### The biaxial strain in the (001) plane that brings C (diamond) to the wanted in-plane stress

The task is to find the biaxial strain in the (001) plane at which C (diamond) has an in-plane stress of -9.5 GPa, within 2.0 GPa. I use LCBOP calculations in LAMMPS 22 Jul 2025 for it. Keep in mind that the setup allows -1.6, -0.8, +0.8 and +1.6 % and nothing else.

At +0.8 %, the first run comes out at 8.9 GPa. So far the value comes out too high. I choose -1.6 % next because more stretching needs more tensile stress, and it gives -19.1 GPa. Going by a straight line through the last two points, the target lies at about -0.78 %. So I take -0.8 %, the nearest setting, which gives -9.5 GPa. It falls within the tolerance, which ends the search after three runs.